At what biaxial strain in the (001) plane does the volume per atom of Fe3Co2Ni7 (Pmm2) reach 11.203 Å³, to within 0.020 Å³? Calculations with MACE-MPA-0 in MACE answer the question. Any answer has to come from a short list, since runs are available at 0, +1.2, +2.4 and +3.6 % and nowhere in between.

At +3.6 %, the starting point, the result is 11.523 Å³.

At this point the value is too high. It is well established that stretching a crystal usually gives it more volume, so +1.2 % is the sensible next step. It gives 11.318 Å³.

A straight line through the last two runs reaches the target at about −0.1 %. The nearest available setting is 0 %, which gives 11.193 Å³.

Close enough to the target of 11.203 Å³, that result ends the search.